A band gap of 5.35 eV, within 0.20 eV, is the target of this search among 9 crystals that contain lutetium. For each candidate, the band gap is obtained from a separate HSE06 calculation in VASP. Prior to these calculations, all structures were relaxed with r2SCAN. Before the search, the mean atomic mass of each candidate is already available, as shown in the following table.

| candidate | structure | mean atomic mass (u) |
|---|---|---|
| Na3LuF6 | P2_1/c | 35.79 |
| LaLuS3 | Pnma | 82.01 |
| LuPb2AsO6 | P4/mmm | 76.03 |
| LuScC3N6 | Cm | 30.91 |
| LuScB2O6 | R-3 | 33.75 |
| Lu2YAlO6 | R-3 | 56.18 |
| Lu3Y3Ta2O14 | C2 | 62.61 |
| LuYNi2Sb2 | P-4m2 | 104.13 |
| LuBO3 | R-3c | 46.76 |

Earlier results for crystals that contain lutetium show that those with a higher mean atomic mass mostly have a smaller band gap. This is used to guide the choice of candidates. The calculation of LaLuS3 is carried out first and gives 3.39 eV. This result is below the target, so a crystal with a lower mean atomic mass is taken next: Lu3Y3Ta2O14, whose mean atomic mass is 62.61 u. It gives 5.03 eV. Drawing a straight line through the last two points, the target should sit near a mean atomic mass of 58.82 u. Lu2YAlO6 is nearest among those left, with 56.18 u, and comes out at 5.63 eV. The search was ended at this stage. According to the guiding rule and the values computed so far, a mean atomic mass between 56.18 u and 62.61 u would be required. None of the untried candidates has a mean atomic mass in that range. The closest value, 5.63 eV, was obtained for Lu2YAlO6.